## Candidates from films with (010) faces with a prescribed electron affinity

Which of 9 films with (010) faces has an electron affinity of 4.1 eV within 0.1 eV? To answer this, candidates were calculated one after another using PBEsol as implemented in SIESTA 5.4.2. Prior to these calculations, the geometries were optimised with r2SCAN. The following table lists, for each candidate, the band gap established in earlier calculations.

| candidate | crystal structure | film | band gap (eV) |
|---|---|---|---|
| Lu2Se3(010) | Immm | 8.3 Å | 1.4 |
| HfO2(010) | Pca2_1 | 5.0 Å | 3.6 |
| ZrHfSe4(010) | P2_1/m | 7.9 Å | 0.8 |
| Cu2GeS3(010) | Imm2 | 5.5 Å | 0.1 |
| AlGaIn2P4(010) | Cm | 4.0 Å | 2.0 |
| ZnHg2Te3(010) | Imm2 | 13.3 Å | 0.9 |
| Nb2O5(010) | Pmmn | 12.8 Å | 1.2 |
| Na2HfZnO4(010) | C2/m | 7.8 Å | 1.7 |
| AlGa2As3(010) | Imm2 | 18.1 Å | 0.9 |

The choice of the next candidate draws on earlier results for films with (010) faces, in which a larger band gap was mostly accompanied by a smaller electron affinity. The calculation for Cu2GeS3(010), the first candidate, gives 4.8 eV. Since the result is too high, a candidate with a larger band gap was selected, namely ZnHg2Te3(010) (0.9 eV), which gives 4.1 eV. Its value matches the target of 4.1 eV within the tolerance, so this is the crystal being looked for.